## Pressure as a means of setting the change in volume per atom of AuSn (NiAs type)

The question addressed here is what pressure gives AuSn (NiAs type) a change in volume per atom of -2.0 %, within 0.1 %. It is answered by a sequence of PBE calculations in ABINIT. Calculations are available only at the following settings: 0.5, 1, 1.5 and 2 GPa.

A first calculation at 2 GPa returns -2.5 %. At the extreme setting used first, the value was too low. This leaves only the settings on one side to be tried. The run at 1 GPa gives -1.3 %. The straight line defined by the last two runs meets the target at approximately 1.58 GPa. The next run is therefore made at 1.5 GPa, the nearest available setting, giving -2.0 %. The deviation from the target is within the tolerance, and the search stops here.